This search concerned the biaxial strain in the (001) plane needed for NaInO (P4/mmm) to reach a volume per atom of 15.85 Å³, within 0.07 Å³. The volume per atom was calculated with PBEsol, using GPAW. The calculations were restricted to the settings -2.4, -1.2, 0, +1.2 and +2.4 %, and no other values were accessible.

The first value obtained, at 0 %, was 16.56 Å³. The result up to this point had been too high. As stretching a crystal usually gives it more volume, −2.4 % lay on the side that should correct this, and it gave 15.84 Å³.

The result lay within the tolerance of the target, so the search for 15.85 Å³ was complete after two runs. Interpolation between the runs put the setting for exactly 15.85 Å³ at about −2.37 %.